**Which of the crystals that contain antimony reaches a chosen elastic constant C33**

The task is to find, among 10 crystals that contain antimony, a crystal with an elastic constant C33 of 57 GPa within 5 GPa. We use CHGNet 0.3.0 in the chgnet package and treat the candidates one by one. Earlier calculations give the mean nearest-neighbour distance of each candidate, as the following table lists.

| candidate | mean nearest-neighbour distance (Å) |
|---|---|
| InAg2SbO5 (P4mm) | 2.15 |
| Li2TaSbO6 (R-3) | 2.00 |
| AlSb (wurtzite) | 2.69 |
| KSbO3 (R-3) | 2.14 |
| BaCd2Sb2 (P-3m1) | 3.08 |
| Hf2AgSbO6 (R3) | 2.06 |
| Mg3WPb3Sb2O14 (P321) | 1.99 |
| Ga3SbAs2 (P3m1) | 2.53 |
| Ni3Cu2SbO8 (R-3m) | 1.97 |
| Fe3SbO7 (R3m) | 1.91 |

The choice of the next candidate follows a trend seen in earlier results for crystals that contain antimony: a larger mean nearest-neighbour distance mostly comes with a lower elastic constant C33.

We begin with BaCd2Sb2, which gives 13 GPa. This result is too low, so we turn to a crystal with a smaller mean nearest-neighbour distance: Ga3SbAs2, whose mean nearest-neighbour distance is 2.53 Å. It gives 54 GPa. This is the crystal the search looks for, and the search ends after two runs.